Here's a search for the biaxial strain in the (001) plane at which Sr2TiRuO6 (P4/mmm) has a density of 5.891 g/cm³ (tolerance 0.010 g/cm³). All runs are r2SCAN, done in the unnamed plane-wave code. For reference, the setup only allows runs at -1.2, 0, +1.2 and +2.4 %.

The first run, at 0 %, gives 5.795 g/cm³. The value so far is too low. Since stretching a crystal usually lowers its density, the next setting to try is -1.2 %, which gave 5.894 g/cm³. Good enough, as it's inside the tolerance, and the search ends there. Interpolated between the runs, the setting for exactly 5.891 g/cm³ is about -1.16 %.